Adjustment of biaxial strain in the (0001) plane to reach the required density of MoN (P6_3/mmc)

Calculations with PBE in Quantum ESPRESSO were run to find the biaxial strain in the (0001) plane that brought the density of MoN (P6_3/mmc) to 8.87 g/cm³ within 0.02 g/cm³. Only the settings -1.6, -0.8, 0, +0.8 and +1.6 % were available for runs.

The first run, at 0 %, gave 9.06 g/cm³. It was known that stretching a crystal usually lowers its density. As the current value was too high, the search moved to +0.8 %, which gave 8.96 g/cm³. The last two runs, joined by a straight line, indicated about +1.52 %. At +1.6 %, the closest available, the result was 8.86 g/cm³. This satisfied the target value, 8.87 g/cm³, within the tolerance. The search was stopped after three runs.